## Solution: a crystal among crystals that contain titanium with a set density

Problem: find a crystal among 15 crystals that contain titanium with a density of 6.8 g/cm³, within 0.2 g/cm³. Method: calculate the density with CHGNet 0.3.0 in the chgnet package, candidate by candidate. Each candidate's mean atomic mass is already available, as the table shows.

```
candidate,structure,mean atomic mass (u)
Sr2TiSnO6,I4/m,43.8
TiPbSO2,Amm2,63.8
TiGe2O6,C2,32.1
EuTiO3,I4/mcm,49.6
TiC,P6_3/mmc,29.9
TiAlN2,P4/nmm,25.7
La2TiCoO6,Fm-3m,48.1
TiSi3O8,C2/m,21.7
K2La2Ti3O10,I4/mmm,38.8
TiMoN2,P-6m2,43.0
TiW2,Fmmm,138.5
TiGa5Co,P4/mmm,65.1
LiTiO2,I4_1/amd,21.7
TiRh,CsCl type,75.4
TiSO,half-Heusler,32.0
```

In crystals that contain titanium, as earlier results show, the density is mostly higher where the mean atomic mass is higher. This points to which candidate to take.

For the first candidate, TiRh, the calculation gives 8.3 g/cm³. To bring the value down, we pick a crystal whose mean atomic mass is lower: TiGa5Co, at 65.1 u. The result is 7.0 g/cm³. This is the crystal we were looking for, so the search ends here.